We now use UPET 0.3.1 and PET-MAD-S 1.6 to find out at what pressure the volume per atom of SrZn2Sb2 (P-3m1) comes to 23.8 Å³, allowing a tolerance of 0.2 Å³. Runs are possible at 0, 2, 4, 6 and 8 GPa, and at no other settings in between or beyond these.

We begin at 0 GPa, which gives 27.2 Å³.

At the moment the value is too high. It helps to recall that pressure lowers the volume per atom. Following this, we choose 2 GPa, and the result is 26.1 Å³.

A linear estimate from the last two runs points to about 6.2 GPa. The nearest setting we can use is 6 GPa, and it gives 24.4 Å³.

If we draw a straight line through the last two results, it meets the target at roughly 7.4 GPa. We therefore run at 8 GPa, the closest available setting, and get 23.8 Å³.

That is close enough to the target of 23.8 Å³, and we can stop.

For reference, here are all of the runs from this example, in the order we made them.

```
pressure (GPa)	volume per atom (Å³)
0	27.2
2	26.1
6	24.4
8	23.8
```